Calculations with PBE+D3(BJ) in the unnamed code are used to determine the pressure at which AuBiCl4 (Cmmm) reaches a lattice parameter b of 9.1009 Å, allowing a deviation of 0.0500 Å. Calculations are available only at 0, 1.5, 3 and 6 GPa, so the answer can be given only in terms of these settings.

The search begins at 0 GPa, where the calculation yields 9.7892 Å. The value obtained so far is too high, and since pressure usually shortens the lattice parameters, the next run was placed at 3 GPa, which gave 9.2028 Å. The last step went in the right direction but not far enough, so the next run is made further on, at 6 GPa, giving 8.9621 Å. At this point the search stops without success. The results for 3 GPa and 6 GPa enclose the target of 9.1009 Å, yet these neighbouring settings both miss the tolerance. Of the two, 3 GPa comes closest with 9.2028 Å, and a linear estimate between them puts the target at approximately 4.3 GPa.